The biaxial strain in the (001) plane that brings the band gap of SiGeO4 (P2/c) to 3.041 eV ± 0.020 eV is sought, using PBE in GPAW. The answer must come from runs at -1, 0, +1 and +2 %, since these are the only settings that can be computed.

At 0 %, the result is 2.886 eV. This is too low, and one run does not show which direction raises it. A second run at +2 % gives 2.588 eV. The last two runs, joined by a straight line, meet the target at roughly −1.0 %. The next run is at −1 %: 3.038 eV. The target is met within the tolerance, which ends the search.